A search among crystals that contain niobium for a target density

Calculations with PET-OMat-S in UPET are used to find, among 14 crystals that contain niobium, a crystal with a density of 7.296 g/cm³, within 0.100 g/cm³. The candidates are treated one at a time.

Values of the mean atomic mass, available beforehand for every candidate, are collected in the table below.

```
candidate   structure  mean atomic mass (u)
NbVS4            Cmmm                  45.3
Zr4NbCrN6       P-3m1                  49.5
TaNb3AsP3          Cm                  78.4
NbMoAs4          C2/m                  81.4
Ba3Nb2MnO9      P-3m1                  53.1
NbAlCN         P4/mmm                  36.5
Nb2MoSi6         Immm                  50.0
NbCrAlC        P6_3mc                  46.0
NbMnSi2        Pmn2_1                  51.0
NbB              Cmcm                  51.9
TaNbSi4          F222                  64.4
Ta3Nb3PN5          C2                  76.9
Hf2Nb4B2C3         C2                  71.5
HfNbSi2          R-3m                  81.9
```

For crystals that contain niobium, previous results suggest that the mean atomic mass and the density tend to rise together: those with a higher mean atomic mass mostly have a higher density. This serves as a guide in the present search. For NbVS4, the first crystal considered, the density comes out as 3.897 g/cm³. This value is too low, so a crystal with a higher mean atomic mass is considered next: Ta3Nb3PN5, whose mean atomic mass is 76.9 u. It gives 10.719 g/cm³. Drawing a straight line through the two most recent results, the target corresponds to a mean atomic mass of roughly 61.0 u. Among the candidates left, TaNbSi4, with 64.4 u, lies closest, and its calculation gives 7.239 g/cm³. With this result, the crystal sought has been found, the target of 7.296 g/cm³ having been met after three runs.